# Identifying a crystal with a required volume per atom among crystals that contain molybdenum

We sought, among 14 crystals that contain molybdenum, a crystal with a volume per atom of 9.4 Å³, within 0.3 Å³. The volume per atom was calculated for one candidate at a time with MACE-MPA-0 in MACE. For all candidates, the mean atomic mass is available beforehand, as listed below.

```
candidate    structure  mean atomic mass (u)
TaMo7N8           P3m1                  60.3
NbW2Mo              Pm                 139.1
HfMo5CN5          P3m1                  61.7
W4Mo              C2/m                 166.3
WMo5              P2/m                 110.6
Li2TiMoO6       P4/mmm                  25.4
AlMo              Cmmm                  61.5
PtRhMo2           Pmm2                 122.5
TiVMoN3           P3m1                  39.5
Co3Mo3SiGe2        P-6                  70.9
W3Mo2             C2/m                 148.7
WMoAs2P2            Cm                  81.9
ReMoSbS2            Pm                  93.6
RuMo4           I4/mmm                  97.0
```

Previous results for crystals that contain molybdenum show a general tendency for the volume per atom to be larger when the mean atomic mass is higher, and candidates were chosen with this in mind.

1. Starting with TaMo7N8, the calculated volume per atom is 10.1 Å³.
2. This is too high, so a crystal with a lower mean atomic mass was chosen next: TiVMoN3, with a mean atomic mass of 39.5 u. It gives 9.6 Å³.

This is the crystal sought, identified after two runs.